Find the biaxial strain in the (100) plane for which the mean nearest-neighbour distance of MnCdSe2 (Cm) is 2.5998 Å, to within 0.0010 Å. The mean nearest-neighbour distance comes from PET-OMat-S calculations in UPET. The available settings are 0, +1, +2 and +3 %. There are no runs at any other setting.

The first run is at 0 % and gives 2.5814 Å. Current value: too low. The physics says that stretching a crystal usually moves its atoms apart, so the next setting is +2 %, and it yields 2.5960 Å. The last step helped but fell short, so +3 % next. It gives 2.6032 Å. The results for +2 % and +3 %, two neighbouring settings, lie on either side of 2.5998 Å. Neither is within the tolerance. Closest is +3 %, at 2.6032 Å. Joining the two results with a straight line, the target is reached at about +2.5 %.